### Computational search for a given band gap in crystals of space group P3

LDA calculations in VASP 6.6.1 are used to identify, among 10 crystals of space group P3, a crystal whose band gap equals 0.617 eV within 0.100 eV. One candidate is calculated at a time.

For each candidate, the formation energy obtained in earlier calculations is summarised in the table below.

| candidate | formation energy (eV/atom) |
|---|---|
| K2SnBiAsS6 | −0.7183 |
| Na2SnBiAsS6 | −0.6452 |
| Cs2Rb2WSeO6 | −1.8610 |
| Si3SnO8 | −2.7230 |
| Sc3Al3Ga2In3BN12 | −1.0796 |
| Tl2SnBiAsS6 | −0.3835 |
| TiSi3O8 | −3.1446 |
| Cs3RbWSeO6 | −1.8679 |
| Hf3Ru3BiAs2 | −0.5600 |
| Cs4WTeO6 | −1.8808 |

Candidates are selected on the basis that, for crystals of space group P3, earlier results mostly link a higher formation energy with a smaller band gap. Calculation of the first candidate, Cs2Rb2WSeO6, gives 2.113 eV. As the result is too high, K2SnBiAsS6 is calculated next, its formation energy of −0.7183 eV/atom being higher. It yields 1.294 eV. A higher formation energy is sought next because the value is too high, and Tl2SnBiAsS6, with a formation energy of −0.3835 eV/atom, gives 0.656 eV. This result is within the tolerance, so this crystal was identified as the one sought.